The lattice parameter c of SmTi2AlN (P4/mmm) is to be brought to 4.752 Å, within 0.004 Å, by varying the pressure. Each run is a SevenNet-0 calculation in SevenNet. Runs are possible only at the following settings: 0, 1.5, 3 and 4.5 GPa.

Starting at 1.5 GPa, the result is 4.777 Å. So far the value is too high, and pressure usually shortens the lattice parameters. Hence the next run uses 3 GPa. Result: 4.750 Å. This lies within the tolerance of the target, so no further run is needed. Total: two runs.